## Finding the share of Sb replaced by As that gives AlSb (zinc blende) a chosen lattice parameter a

The task is to find the share of Sb replaced by As at which AlSb (zinc blende) has a lattice parameter a of 6.210 Å, within 0.020 Å. The calculations are carried out with MACE-MPA-0 in MACE 0.3.16. The runs are restricted to 0, 25, 50, 75 and 100 %, and no other settings can be used.

The first calculation is made at 100 % and gives 5.718 Å. At the extreme setting the value is too low. With no setting further out to try, the search has to continue on the opposite side, and 75 % is the next candidate. Its result is 5.827 Å. The direction was right but the step too short, so we continue to 50 %, which gives 5.952 Å.

The last step went in the right direction but not far enough, so the next run is at 25 %. It gives 6.081 Å. A linear estimate from the last two runs puts the target at about 0 %. The nearest setting we can use is 0 %, giving 6.209 Å. This is within the tolerance, so the search stops here.